Calculations with AM05, done in SIESTA 5.4.2, are used to find the share of S replaced by Se at which the lattice parameter a of MgHgS2 (R3m) comes to 4.14 Å, within a tolerance of 0.01 Å. For reference, the available settings are 0, 16.7, 83.3 and 100 %, and no others.

We begin at 83.3 %, which gives 4.31 Å. Since the result is too high and the direction is not yet known, the next run is at 100 %. It yields 4.34 Å. That step led in the wrong direction. At 16.7 %, on the opposite side, the result is 4.17 Å. A straight line through the last two runs reaches the target at about 2 %. The nearest available setting is 0 %, which gives 4.14 Å. The value is now close enough to 4.14 Å, and the search ends after four runs.